We want the biaxial strain in the (110) plane at which Mg2Si (antifluorite) has a mean nearest-neighbour distance of 2.7274 Å. A deviation of up to 0.0010 Å is acceptable. The calculations use r2SCAN in VASP 6.6.1. Only the settings -1, -0.5, 0, +0.5 and +1 % are available for the calculations.

We begin at +1 %. The result is 2.7441 Å. The value so far is too high. We know that stretching a crystal usually moves its atoms apart. This tells us which side to search. The next setting is +0.5 %, and it gives 2.7421 Å. The last step went the right way, but not far enough. We continue to 0 %. This gives 2.7401 Å. We keep going in the same direction, to −1 %. The value there is 2.7147 Å. A linear estimate from the last two runs gives about −0.50 %. The nearest setting we can use is −0.5 %. There the value is 2.7273 Å. The result agrees with the target 2.7274 Å within the tolerance. We stop after five runs.

Here are all the runs in a single table. The rows follow the sequence of the work.

| strain (%) | mean nearest-neighbour distance (Å) |
|---|---|
| 1 | 2.7441 |
| 0.5 | 2.7421 |
| 0 | 2.7401 |
| −1 | 2.7147 |
| −0.5 | 2.7273 |